The target is a minimum direct gap of 0.341 eV for Cd3Te2Se (P3m1), within 0.006 eV, and the setting to find is the pressure. The runs used PBEsol in FLEUR MaX-R8.1. The crystal structures had been relaxed with LDA before these calculations. Settings other than 0, 1.5, 3, 4.5 and 6 GPa cannot be run.

The first run, at 0 GPa, gives 0.292 eV. With the first run at the limit of the range giving a value that was too low, every remaining setting lies on one side of it. Next in line was 1.5 GPa, which gave 0.329 eV. Right direction, too short a step. Going further, to 3 GPa, gives 0.358 eV. No setting reaches the target of 0.341 eV within the tolerance. The target lies between the results for 1.5 GPa and 3 GPa, which are neighbouring settings, but neither result is close enough. The closest is 1.5 GPa, at 0.329 eV. A straight line between the two results reaches 0.341 eV at about 2.1 GPa.